Calculations with MACE-MPA-0 in MACE are used to find the pressure that gives Ti7C2N5 (C2/m) a mean nearest-neighbour distance of 2.089 Å, with a tolerance of 0.001 Å. Runs are available at 0, 4, 8 and 12 GPa and at no intermediate or further settings.

The run at 0 GPa is the first and gives 2.107 Å. It is known that pressure usually brings the atoms closer together. With the current value too high, this points to 8 GPa as the next setting. The run gave 2.090 Å. The result is within the tolerance, which ends the search. In total, two runs were needed.